# ZrHfSe4 (single layer): share of Se replaced by S required for a given mean nearest-neighbour distance

Calculations with PBE in GPAW are used to find the share of Se replaced by S at which the mean nearest-neighbour distance of ZrHfSe4 (single layer) equals 2.590 Å to within 0.003 Å. No settings other than 0, 37.5, 62.5, 75 and 100 % can be run.

The first run, at 75 %, gives 2.580 Å. This is too low, and the direction is not yet known. A second run at 62.5 % gives 2.588 Å. That meets the target of 2.590 Å within the set tolerance, so no further runs are needed.